This entry documents a search among 10 crystals that contain hafnium for a formation energy of −0.45 eV/atom (tolerance 0.10 eV/atom), evaluating candidates individually with PBE in CP2K.

The following table gives the known mean atomic mass for all candidates.

\begin{tabular}{lr}
\hline
candidate & mean atomic mass (u) \\
\hline
HfW5CN5 (P3m1) & 98.3 \\
MgHfHg6 (P-6m2) & 175.8 \\
Ca2HfSnO6 (Fm-3m) & 47.3 \\
Hf4CN3 (Cmmm) & 96.0 \\
HfPd5 (F-43m) & 118.4 \\
Hf2RuN3 (I4/mmm) & 83.3 \\
Hf5Ti5Nb2 (Pm) & 109.8 \\
Hf2TiCN2 (I4/mmm) & 74.1 \\
Zr3Hf5Si8 (C2) & 86.9 \\
ZrHf2TiO8 (Pmmm) & 52.0 \\
\hline
\end{tabular}

The choice of candidate is guided by earlier results for crystals that contain hafnium: where the mean atomic mass is higher, the formation energy is mostly higher as well. The search starts with ZrHf2TiO8, which gives −3.38 eV/atom. Too low, so the search moves to a higher mean atomic mass. HfPd5, with 118.4 u, gives −0.39 eV/atom. With this result the target of −0.45 eV/atom is met within the tolerance, and this crystal is therefore the answer.